This entry determines, by r2SCAN calculations in VASP 6.6.1, the pressure at which Nb2SnO6 (P-3m1) attains a band gap of 1.060 eV within 0.020 eV. Only the settings 0, 2, 4 and 6 GPa are open to calculation.

At 6 GPa the result is 0.929 eV. I began at an extreme setting, and the value came out too low. That leaves the settings on a single side, and of these I take 2 GPa next. The result is 1.164 eV.

A linear estimate from the last two runs puts the target near 3.8 GPa. I run at 4 GPa, the closest available setting, and get 1.051 eV. This is within the tolerance, so I stop here.

The following table collects the runs I have described, kept in the order I ran them.

| pressure (GPa) | band gap (eV) |
|---|---|
| 6 | 0.929 |
| 2 | 1.164 |
| 4 | 1.051 |